A search was made for the biaxial strain in the (0001) plane at which the band gap of ScGe2SbTe5 (P3m1) equals 0.39 eV to within 0.01 eV, using LDA as implemented in GPAW. All calculations start from geometries that had been relaxed with rev-vdW-DF2. Calculations are available only at 0, +1, +2 and +3 %, so the search is confined to these settings.

The value obtained at 0 %, the starting point, is 0.42 eV. With the first run placed at one end of the range of settings and its result too high, the remaining candidates all lay on one side, and the following run, at +1 %, gave 0.39 eV. This is close enough to the target of 0.39 eV, and the search ended after two runs.